For W2Mo (Fmmm), which share of W replaced by Ta gives a lattice parameter a of 3.20 Å, within 0.01 Å? We answer this with calculations in LAMMPS, using EAM. The choice of settings is limited to 0, 25, 50, 75 and 100 %, and no further values can be calculated.

The first run, at 75 %, gives 3.22 Å. The result exceeds the target, but it does not tell us which way to go. A second run at 100 % gives 3.25 Å. From the last two runs, a linear estimate places the target near 58 %. The run at 50 %, the nearest available, yields 3.20 Å. The value lies inside the tolerance, so the search finishes with three runs.